The task: find the strain along [001] under uniaxial stress at which Si3SnO8 (Cmmm) has a minimum direct gap of 3.513 eV, give or take 0.010 eV. Each trial is an AM05 calculation run in SIESTA 5.4.2. Keep in mind that the geometries come from an earlier relaxation with LDA. For this exercise, a calculation can be done at -2.4, -1.6, -0.8 and 0 %, but not in between or beyond these values.

The first run, at -2.4 %, gives 3.754 eV. We began at one end of the range and got a value above the target. The search can only continue in one direction now. Trying -1.6 % gives 3.675 eV.

Drawing a straight line through the last two points, we expect the target near +0.04 %. We run the closest setting, 0 %, and get 3.515 eV. That is within the tolerance of the target, so no further runs are needed.